Searching crystals that contain antimony for a specified density

Which of 15 crystals that contain antimony has a density of 2.3 g/cm³, within 0.2 g/cm³, is determined by calculating the density of one candidate at a time with PBEsol in CP2K 2026.2. Known values of the mean atomic mass are available for all candidates and are given in the following table.

| candidate | structure | mean atomic mass (u) |
|---|---|---|
| BiSb6As | R3m | 126.81 |
| RbSbP2 | Fd-3m | 67.29 |
| ZnInNiSb | P3m1 | 90.16 |
| Ga7Sb3AsP3 | R3 | 72.94 |
| Al2Ga3Sb4As | Imm2 | 82.51 |
| SbSe2F | P4_2/mmc | 74.67 |
| Cr3WSb4 | P2/m | 103.36 |
| Al5GaSb6 | P3m1 | 77.93 |
| CaAuSb | half-Heusler | 119.60 |
| Co2Pd2BiSbAs2 | Pmm2 | 101.41 |
| TaSb2 | C2/m | 141.49 |
| GeSb2Te2Se2 | Imm2 | 104.18 |
| Ga2InSb2P | I-4m2 | 88.13 |
| Nb6AlSb | Pm-3 | 88.27 |
| La2CuAgSb4 | P-4m2 | 117.03 |

The selection relies on a trend seen in earlier results for crystals that contain antimony: a higher mean atomic mass mostly accompanies a higher density.

1. The first candidate is TaSb2, with a calculated density of 10.3 g/cm³.
2. With the value too high, the next choice is Ga7Sb3AsP3, whose mean atomic mass of 72.94 u is lower. The calculation gives 5.0 g/cm³.
3. Since the value exceeds the target, the search moves to a lower mean atomic mass and takes RbSbP2 (67.29 u). Its result is 2.3 g/cm³.

This lies within the tolerance, which identifies this crystal as the one sought.